**Search over biaxial strain in the (001) plane for a prescribed lattice thermal conductivity at 300 K of ZnF2 (rutile)**

The question addressed here is which biaxial strain in the (001) plane gives ZnF2 (rutile) a lattice thermal conductivity at 300 K of 7.3 W/(m K), with a tolerance of 0.1 W/(m K). The answer is obtained from PBEsol calculations in VASP 6.6.1. The set of admissible settings is restricted to 0, +1, +2 and +3 %.

The search begins at +3 %, where the result is 6.1 W/(m K). At the extreme setting used first, the computed value is too low. The remaining settings lie on a single side, and +1 % is taken next. It gives 7.3 W/(m K). This result is within the tolerance, and the search ends after two runs.